Which of the crystals that contain cadmium reaches a given effective electron mass

This part of the data set asks which of 13 crystals that contain cadmium has an effective electron mass of 0.505 mₑ, within 0.020 mₑ. The effective electron mass is calculated for one candidate at a time with PBE in VASP 6.6.1.

The following table collects the band gap of the candidates, as found in earlier calculations.

```
candidate    structure  band gap (eV)
Zn2CdSeS2         P3m1          0.541
Zn2CdTe3          P3m1          0.703
Na2Li4CdCl8     I4/mmm          4.161
MgCd2TeSe2        P3m1          0.685
ZrCdO3             R3c          2.497
In2Cd3SiO8          Cm          0.399
Cd2Pb3SeS4         R3m          0.858
MgCdC2S6           R-3          0.872
Mg3Zn2CdSe6       P3m1          1.215
Mg2ZnCdTe4         R3m          1.106
Cd4HgS5          I-4m2          0.659
Zn5Cd3Se3S5         Cm          1.088
Cd3PbTe2Se2         Pm          0.971
```

Within crystals that contain cadmium, previous results show a link between the two properties: a larger band gap mostly means a larger effective electron mass. The next candidate is chosen with this in mind.

First, Zn2CdSeS2 is calculated. Its effective electron mass is 0.113 mₑ.

The last result is too low, so a crystal with a larger band gap is next: ZrCdO3, whose band gap is 2.497 eV. It gives 0.411 mₑ.

That is below the target. The next candidate therefore has a larger band gap: Na2Li4CdCl8, at 4.161 eV, which gives 0.508 mₑ.

This crystal fits the search, and no further candidates are needed.